**Zn2TeS (P3m1): biaxial strain in the (11-20) plane needed for a given volume per atom**

Looking for the biaxial strain in the (11-20) plane that gives Zn2TeS (P3m1) a volume per atom of 24.373 Å³ (within 0.030 Å³). Using PET-OMat-S in UPET. We can compute at -2.25, -1.5, -0.75 and 0 % and at no other settings.

At 0 % the value is 24.812 Å³. So far the value is too high. We know that stretching a crystal usually gives it more volume. That points to -0.75 %, which gives 24.597 Å³. From a straight line through the last two results: about -1.53 %. Nearest setting, -1.5 %, gives 24.392 Å³. Close enough to 24.373 Å³. Search done after three runs.